Finding a target band gap among crystals of space group Pm

Among 9 crystals of space group Pm, which one has a band gap of 0.674 eV (within 0.040 eV)? We compute candidates singly with PBE in SIESTA. Before these calculations, r2SCAN relaxes the crystal structures. We start from the known mean atomic mass of all candidates:

```
candidate	mean atomic mass (u)
Si3Ge3N8	29.6
SiGeSn4As8	83.9
Si11Ge5	42.0
PdPt2IrSi4	100.1
Hf2CN	95.7
SiGeSn4N8	49.1
HfTi7Si7Ge	48.9
SiGeSn4P8	58.8
Zr2As3PS12	45.7
```

Among crystals of space group Pm, a higher mean atomic mass mostly goes with a smaller band gap, according to earlier results. This guides our choice of candidates.

1. The first candidate is HfTi7Si7Ge, and its band gap comes out as 0.000 eV.
2. Since the value is too low, we choose Si3Ge3N8, with a lower mean atomic mass of 29.6 u, and obtain 3.549 eV.
3. Fitting a straight line to the last two results places the target at a mean atomic mass of about 45.2 u. Zr2As3PS12, at 45.7 u, is the closest of those left, and its result is 1.066 eV.

After three runs, the search stops short of the target of 0.674 eV. Together, the rule and the results place the mean atomic mass between 45.7 u and 48.9 u, but no untried candidate lies in that interval. Zr2As3PS12 comes closest, at 1.066 eV.